# TiMnO3 (R3c): setting the density by biaxial strain in the (0001) plane

Goal: find the biaxial strain in the (0001) plane at which TiMnO3 (R3c) has a density of 4.82 g/cm³ within 0.01 g/cm³, using PBEsol calculations in GPAW. Sampling is restricted to -2.25, -1.5, -0.75 and 0 %, with nothing in between.

At 0 %, the first run gives 4.79 g/cm³. So far the result is too low. Because stretching a crystal usually lowers its density, the search turns to −0.75 %. The run there gives 4.82 g/cm³. This falls within the tolerance, so the search for 4.82 g/cm³ ends with two runs.